Which strain along [1-100] under uniaxial stress gives Zn5Se2S3 (R3m) a transverse strain of −0.406 %, within 0.070 %? This is determined with LDA in VASP. Runs are possible only at the following settings: -2.4, -1.2, +1.2 and +2.4 %.

The search starts at −1.2 %, with a result of 0.366 %. So far the result is too high, and because a crystal that is stretched in one direction usually shrinks across it, the search moves to +1.2 %: −0.357 %. This meets the target within the tolerance. The search ends after two runs.